**Tuning the lattice parameter c of Si3GeO8 (Pmmm) through the share of Si replaced by Sn**

Here the task is to find which share of Si replaced by Sn gives Si3GeO8 (Pmmm) a lattice parameter c of 6.6902 Å, within 0.0300 Å, and PBE calculations in VASP 6.6.1 do the work. Now, runs can be done at 0, 33.3, 66.7 and 100 %, but not at any other setting.

Beginning at 33.3 %, the result is 6.2968 Å.
Too low, but one run alone doesn't show the direction, so we try 0 % next and get 6.0971 Å.
Following a straight line through the last two results lands us near 99 %. Running at the closest setting, 100 %, we get 6.6890 Å.
This lands close enough to 6.6902 Å, so we are done after three runs.